Search over the biaxial strain in the (100) plane for a target volume per atom of AlGaB2N4 (Cm)

Using r2SCAN+D3(BJ) in VASP, we searched for the biaxial strain in the (100) plane at which the volume per atom of AlGaB2N4 (Cm) came to 8.118 Å³, within 0.020 Å³. The only settings at which runs could be carried out were -3, -2, -1 and 0 %.

The search began at 0 %, with a result of 8.238 Å³. At this point the value was too high. From physics, stretching a crystal usually gives it more volume. Following this, -2 % was run next and gave 7.989 Å³. From a straight line through the two most recent runs, the target lay at about -1.0 %. The next run was made at -1 %, the nearest available setting, and gave 8.113 Å³. Since this lay within the tolerance, no further runs were needed, and three runs had been made in total.